# Tuning the in-plane stress of Fe4Co3Ni (I4/mmm) by biaxial strain in the (100) plane

For Fe4Co3Ni (I4/mmm), the biaxial strain in the (100) plane that gives an in-plane stress of -6.7 GPa, within 1.0 GPa, is sought with EAM calculations in LAMMPS 22 Jul 2025. Available settings for runs: -2.4, -1.2, +1.2 and +2.4 %, and none in between.

Starting at +2.4 % gives 6.8 GPa. The current value is too high. As more stretching needs more tensile stress, the search steps to +1.2 % and obtains 3.7 GPa. A linear estimate from the last two runs puts the target near -2.8 %. The closest setting, -2.4 %, yields -9.3 GPa. On a straight line through the last two points, the target lies at about -1.7 %. A run at the nearest setting, -1.2 %, gives -4.3 GPa. The search ends without a match. The target of -6.7 GPa falls between the results for -2.4 % and -1.2 %, both outside tolerance. -1.2 % comes closest with -4.3 GPa, and linear interpolation puts the target at about -1.8 %.

The table below lists each run in the order it was made.

```
strain (%)  in-plane stress (GPa)
2.4                           6.8
1.2                           3.7
-2.4                         -9.3
-1.2                         -4.3
```